Finding a crystal with a chosen ionisation energy among films that contain selenium

In this example we had 11 films that contain selenium and wanted to find one with an ionisation energy of 6.19 eV, within 0.07 eV. We calculated the ionisation energy with PBE+D3(BJ) in GPAW 26.7.0, one candidate at a time. We did not relax the structures in this step. They had already been relaxed with PBEsol. Earlier calculations had given us the band gap for each candidate. The table below lists them.

| candidate | crystal structure | film | band gap (eV) |
|---|---|---|---|
| Si2SeO3(0001) | – | 7 Å, Se at the surface | 2.403 |
| Cd4Se3S(10-10) | – | 15 Å, S at the surface | 1.178 |
| BiSb3Te5Se(010) | Cm | 4.3 Å | 1.247 |
| Sb4Te5Se(010) | Cm | 4.2 Å | 1.261 |
| GaCuSe2(110) | I-42d | 7.9 Å | 1.163 |
| MgHg2SeS2(11-20) | P3m1 | 8.4 Å | 1.310 |
| Se2C5O8(0001) | – | 8 Å, Se at the surface | 1.508 |
| MgSe(10-10) | wurtzite | 18.3 Å | 2.617 |
| ZnHgSe2(11-20) | P3m1 | 8.3 Å | 1.311 |
| Cd2SeS(11-20) | R3m | 8.4 Å | 1.624 |
| InAgSe2(11-20) | P3m1 | 8.6 Å | 0.847 |

We used a trend seen in earlier results for films that contain selenium: those with a larger band gap mostly had a higher ionisation energy. This guided which candidate we picked.

We started with InAgSe2(11-20). Its ionisation energy was 5.49 eV.

The last value was too low, so we looked for a larger band gap. With 1.508 eV, Se2C5O8(0001) fit, and it gave 4.68 eV.

The calculation for Se2C5O8(0001) moved away from the target. This went against the rule of thumb, so the band gap did not tell the whole story. The search continued. Since the value was too low, the next candidate needed a larger band gap. We took MgSe(10-10) (2.617 eV), which gave 6.20 eV.

Its result fell within the tolerance of the target, and we ended the search after three runs.